**Hunting through crystals that contain hafnium for a target mean nearest-neighbour distance**

The task: find among 12 crystals that contain hafnium one whose mean nearest-neighbour distance is 2.2933 Å, within 0.0300 Å. I worked through the candidates one at a time with PBEsol in VASP 6.6.1. The table gives the mean atomic mass of each candidate, which I knew beforehand:

```
candidate          mean atomic mass (u)
HfTaN2 (C2/m)                     96.86
HfTiC2 (P4/nmm)                   62.59
Zr3HfN4 (R-3m)                    63.52
BaHfSi3O9 (P-6c2)                 38.86
HfTi4CrN6 (P3m1)                  42.17
HfSnO4 (Pmmn)                     60.20
Hf3NbO8 (C222)                    63.03
HfCdCu2O4 (I4mm)                  60.25
BaHfS3 (P4mm)                     82.40
CaLa2HfZn4 (R-3m)                 94.74
ZrHfCoNi3Si4 (P2)                 61.71
ZrHfCN (P3m1)                     73.93
```

Among crystals that contain hafnium, earlier results suggest that a higher mean atomic mass mostly goes with a larger mean nearest-neighbour distance. That gave me a way to choose.

I began with HfTiC2 and got 2.1597 Å. Falling short of the target, I turned to a crystal with a higher mean atomic mass, ZrHfCN at 73.93 u. It gives 2.2828 Å. That value is what I was looking for, so the search ends with this crystal.